This search looked for a crystal among 17 crystals of four elements whose band gap came to 1.55 eV within 0.20 eV, calculating each candidate in turn with HSE06@PBE in GPAW. The geometries used here came from an earlier relaxation with PBEsol.

Each candidate was listed with its mean atomic mass, which was known beforehand.

| candidate | structure | mean atomic mass (u) |
|---|---|---|
| Zn2HgSeS2 | Imm2 | 79.07 |
| TaNbAg2O6 | R3 | 58.56 |
| KLaHf2O6 | P4/mmm | 63.10 |
| CsInBrCl | P4mm | 90.77 |
| TaSi2BiO8 | I-4m2 | 47.84 |
| Ba3SrTa2O9 | P-3m1 | 67.03 |
| LaYNb2O8 | P2 | 45.13 |
| Sr2ZrHfO6 | I4/m | 54.09 |
| SrSnCO | P3m1 | 58.59 |
| Cs2Sn2BrCl5 | Cmmm | 76.04 |
| Al2Ga2SbAs3 | Pm | 67.49 |
| HfGe2SnO8 | I-4m2 | 47.54 |
| MgZn2Cd3S6 | P3m1 | 57.05 |
| BaCaZr2O6 | Amm2 | 45.59 |
| Ca2HfGeO6 | Fm-3m | 42.73 |
| KSeCN | Pbcm | 36.02 |
| MgZnMo2O8 | P2 | 34.13 |

For crystals of four elements, earlier results showed that the band gap was mostly smaller where the mean atomic mass was higher. The search made use of this.

The first candidate was TaNbAg2O6, with a band gap of 3.65 eV.

Since the value was above the target, the search moved to a higher mean atomic mass with Zn2HgSeS2, at 79.07 u, which gave 1.56 eV.

This crystal met the tolerance, and the search stopped after two runs.